Using vdW-DF3-opt1 in Quantum ESPRESSO, the minimum direct gap is calculated for one candidate after another, in order to find which of 12 crystals of three elements reaches 2.06 eV within 0.10 eV.

Earlier calculations provide the mean nearest-neighbour distance for every candidate, as shown below.

```
candidate,structure,mean nearest-neighbour distance (Å)
TiAl2Ru,F-43m,2.644
AgGaS2,P3m1,2.438
H9C14I,Pnma,1.189
SrZrO3,R-3c,2.174
SrSnO3,R-3c,2.151
Ge2TeSe,Pmn2_1,2.664
AlBN2,Pmc2_1,1.663
CdSn4S5,I4,2.758
Al3GaOs2,C2,2.584
ZnCd3S4,P-43m,2.414
Mg3ZnS4,P-43m,2.384
SrTiO3,R-3c,2.085
```

The choice is guided by earlier results for crystals of three elements: where the mean nearest-neighbour distance is larger, the minimum direct gap mostly takes a smaller value.

For Ge2TeSe, the first candidate, the calculation gives 0.44 eV. The result lies below the target. The next choice is therefore SrSnO3, whose mean nearest-neighbour distance of 2.151 Å is smaller. Its result is 2.05 eV. The search is thus complete: this crystal meets the requirement within the tolerance.